Adjustment of strain along [0001] under uniaxial stress to reach a target volume per atom in ZrSiC2 (P6_3mc)

Calculations with MACE-MPA-0 in MACE are used to find the strain along [0001] under uniaxial stress at which the volume per atom of ZrSiC2 (P6_3mc) comes to 13.291 Å³, to within 0.005 Å³. Calculations are available only at -2.25, -1.5, -0.75 and 0 %.

At 0 %, the starting point, the calculation gives 13.326 Å³. The value obtained so far is too high. Since stretching a crystal usually gives it more volume, the next setting is -1.5 %, which gives 13.255 Å³.

On a linear estimate from the last two points, the target would be met at about -0.74 %. A run at -0.75 %, the nearest setting available, gives 13.289 Å³. With this result inside the tolerance, the search is complete after three runs.

The table below summarises every run described above, in the sequence in which it was performed.

| strain (%) | volume per atom (Å³) |
|---|---|
| 0 | 13.326 |
| -1.5 | 13.255 |
| -0.75 | 13.289 |